I wanted one of 10 crystals that contain phosphorus with a density of 4.899 g/cm³, within 0.200 g/cm³. The candidates were calculated one by one with PBE+D3(BJ) in VASP.

The table lists the mean atomic mass of each candidate, which was known beforehand:

| candidate | mean atomic mass (u) |
|---|---|
| BiP (R3m) | 120 |
| SnPbAsP (R3m) | 108 |
| B4AsPN2 (Imm2) | 22 |
| GaInP2 (P-4m2) | 62 |
| ScNbPTe2 (R3m) | 85 |
| CuPS2 (Pnma) | 40 |
| Hg2PI (P3m1) | 140 |
| ZrHfP2Cl2 (Pm) | 67 |
| GaB5PN5 (Amm2) | 19 |
| NbWP2Cl2 (P-6m2) | 68 |

For crystals that contain phosphorus, earlier results suggest that those with a higher mean atomic mass mostly have a higher density too. That helps narrow down which candidate to try.

1. The first candidate is GaInP2, and its density comes out at 4.495 g/cm³.
2. That's too low, so next is a crystal with a higher mean atomic mass: NbWP2Cl2, at 68 u. It gives 6.573 g/cm³.
3. That's above the target. Next is ZrHfP2Cl2, whose mean atomic mass is lower at 67 u, and it gives 4.893 g/cm³.

It's within the tolerance, so this is the one. Total: three runs.